To find where the band gap of Cd2TeSe (P3m1) equals 0.931 eV within 0.006 eV, we vary the biaxial strain in the (0001) plane and calculate each setting with HSE06 in VASP 6.6.1. The structures come from a prior relaxation with PBE. We compute this quantity only at -3, -1.5, 0, +1.5 and +3 %.

A first calculation at 0 % gives 1.037 eV.

The value exceeds the target. Since one run does not reveal the direction, we calculate a second point at -3 % and obtain 0.933 eV.

This result lies within the tolerance, and the search ends.